## Selecting a crystal from crystals of four elements by its effective electron mass

The task is to find, among 13 crystals of four elements, one with an effective electron mass of 0.50 mₑ to within 0.02 mₑ. I run rSCAN in VASP for one candidate after another. I took the structures from an earlier relaxation with PBEsol. From earlier calculations I already have the band gap for every candidate:

```
candidate    structure  band gap (eV)
Zr2HfGeO8         P2/m          2.313
Na3LiNb4O12         R3          3.333
K3NaS2O8         P-3m1          6.276
Zn2In2CdO6         R3m          0.805
AlGa2Sb2P        I-4m2          0.744
Sc2GaInO6        P-3m1          2.773
BaSrZr2O6        Fm-3m          3.790
Pb5Te2SeS2         R3m          0.881
MgZn2Cd2Te5       Imm2          1.639
Al3Ga3InN7          Cm          2.252
Ba2ZrPbO6       P4/mmm          0.920
Zr2HfSiO8         Pmmm          2.215
Al8Sb4AsP3         R3m          0.712
```

Among crystals of four elements, a larger band gap has mostly gone with a larger effective electron mass in earlier results, and this guides my choice.

The search begins with Sc2GaInO6. Its effective electron mass is 0.32 mₑ. That is too low, so I take a crystal with a larger band gap next: BaSrZr2O6, whose band gap is 3.790 eV. It gives 0.50 mₑ. That matches the target of 0.50 mₑ within the tolerance, and I stop after two runs.